To find a crystal among 10 crystals that contain indium with a maximum zone-centre phonon frequency without LO shift of 301 cm⁻¹ (within 10 cm⁻¹), I calculated candidates one at a time using PBEsol in CP2K 2026.2.

Based on earlier calculations, the candidates have the following bulk modulus:

```
candidate           bulk modulus (GPa)
In2Ni3PBr (R3m)                   85.7
InNi4Ge3 (Im-3m)                 140.3
Al2GaInS6 (P-3m1)                 85.2
ScInN2 (P4/mmm)                  192.4
AlIn3Bi4 (P-43m)                  36.3
InSb (zinc blende)                41.1
ScInN2 (R-3m)                    191.1
LiInS2 (I4_1/amd)                 52.5
Ba3InO (Pm-3m)                    35.9
AlInSbP (P3m1)                    53.4
```

Among crystals that contain indium, a higher bulk modulus mostly goes with a higher maximum zone-centre phonon frequency without LO shift, at least in earlier results. That is a useful guide here.

First up is In2Ni3PBr, which gives 431 cm⁻¹. Since the result is above the target, I picked Ba3InO, with a lower bulk modulus of 35.9 GPa, and got 192 cm⁻¹. The last two results, joined by a straight line, reach the target at a bulk modulus of about 58.6 GPa. So next is AlInSbP, with 53.4 GPa, giving 334 cm⁻¹. A straight line through the last two results puts the target at a bulk modulus of about 49.3 GPa. Of those left, LiInS2 comes nearest (52.5 GPa), and it gives 307 cm⁻¹. Close enough: this is the crystal that was wanted.